It is to be found which of 13 crystals that contain tin reaches an effective hole mass of 2.07 mₑ to within 0.04 mₑ. For this, r2SCAN+D3(BJ) calculations in the unnamed code are run on one candidate at a time.

The band gap of each candidate, as known from earlier calculations, is listed in the following table.

| candidate | band gap (eV) |
|---|---|
| SnSeS (P3m1) | 1.24 |
| Sn4SeS7 (P3m1) | 1.63 |
| SiGeSn2O8 (P-1) | 2.50 |
| Pt2Sn3S10 (C2/m) | 1.56 |
| ZnSn3O4 (Pmm2) | 0.63 |
| Sn2SeS3 (C2/m) | 1.18 |
| MgSnO2 (P2_1/m) | 2.07 |
| SiGe2SnO8 (P-1) | 2.80 |
| PtSnSe2S2 (Pm) | 0.95 |
| MgSn3O4 (Pmm2) | 0.59 |
| MgSnO2 (Imma) | 2.02 |
| Si7SnC8 (P3m1) | 1.19 |
| BaSnF4 (P4/nmm) | 3.90 |

For crystals that contain tin, it is known from earlier results that a larger band gap mostly goes with a larger effective hole mass. Candidates are chosen with this in mind.

A first calculation was made for ZnSn3O4, giving 0.54 mₑ. Since the result was too low, BaSnF4 was chosen next for its larger band gap of 3.90 eV. A value of 2.06 mₑ was obtained. The target of 2.07 mₑ is met by this crystal, so the search is ended here.